## Target lattice parameter a of GaAlP2 (P3m1): search over pressure

Calculations with PET-OMat-S in UPET were used to determine the pressure at which the lattice parameter a of GaAlP2 (P3m1) reaches 3.8716 Å, within 0.0020 Å. No settings other than 0, 0.5, 1 and 2 GPa were considered in the calculations.

The search is started at 0 GPa, where 3.8874 Å is obtained.

The next run used 0.5 GPa, which gave 3.8792 Å. This setting was chosen on the side indicated by physics, since pressure usually shortens the lattice parameters and the preceding value was too high.

A linear estimate through the last two results gives about 0.96 GPa. The closest available setting, 1 GPa, is used next and yields 3.8712 Å.

The deviation from the target is within the tolerance. The search was therefore closed.